We used UPET with PET-OMat-S to work out which pressure gave AlBAs2 (R3m) a mean nearest-neighbour distance of 2.1101 Å, allowing 0.0050 Å either way. Only the settings 0, 5, 10, 15 and 20 GPa are admissible for the calculations.

We started at 0 GPa and got 2.1987 Å.

At this point the value was too high. We knew that pressure usually brings the atoms closer together, so we moved to 5 GPa, which gave 2.1646 Å.

A straight line through the last two runs reached the target at about 13.0 GPa. The nearest setting available was 15 GPa, and it gave 2.1113 Å.

So we had hit the target within the tolerance and stopped.